Tuning the effective electron mass of Sc2O3 (C2/m) by strain along [001] under uniaxial stress

For Sc2O3 (C2/m), the strain along [001] under uniaxial stress is varied until the effective electron mass is within 0.020 mₑ of 2.880 mₑ. The runs use PBEsol in VASP. Results can be obtained for -3.6, -2.4, -1.2 and 0 %, and for no setting in between or beyond.

Starting at 0 %, the result is 2.461 mₑ. Starting from an extreme setting gave a value that is too low. That leaves settings on one side only, and the next run, with −1.2 %, gives 2.678 mₑ. Fitting a straight line to the last two results puts the target near −2.3 %. The run is made at −2.4 %, the nearest available setting, giving 2.886 mₑ. With this result the target of 2.880 mₑ is met within the tolerance, after three runs in total.

Runs described in this section are collected below in the order they were carried out.

```
strain (%)  electron mass (mₑ)
0                        2.461
−1.2                     2.678
−2.4                     2.886
```